We determine the biaxial strain in the (0001) plane at which the minimum direct gap of WMoTe2Se2 (P-6m2) reaches 0.74 eV within 0.01 eV, using rev-vdW-DF2 calculations in VASP. Runs are available at -0.5, 0, +0.5 and +1 % and at no intermediate values.

A first calculation at 0 % returns 0.80 eV. This is too high, and one run does not indicate the direction, so a second run at -0.5 % follows. It gives 0.86 eV. The linear estimate from the last two runs is about +0.50 %. At +0.5 %, nearest to it, the result is 0.74 eV. This value is within the tolerance, and the search stops here after three runs.